**Setting the pressure to obtain a target mean nearest-neighbour distance for ZnSn3O4 (P4mm)**

Our question concerns ZnSn3O4 (P4mm): what pressure brings its mean nearest-neighbour distance to 2.1068 Å, give or take 0.0010 Å? To find out, we run r2SCAN+rVV10 calculations in the unnamed code. Only 0, 1.5, 3, 4.5 and 6 GPa are available as settings for the runs, and any answer must be chosen from among them.

A first run at 1.5 GPa gives a value of 2.1210 Å.

Our current result is too high, and we know that pressure usually brings the atoms closer together. This tells us which side of the range to search, and the next run, with 3 GPa, gives 2.1157 Å.

Fitting a straight line through the last two runs, we expect the target at about 5.5 GPa, so the next run is at 6 GPa, the nearest possible setting. It gives 2.1063 Å.

That is close enough to the target of 2.1068 Å, and the search stops after three runs.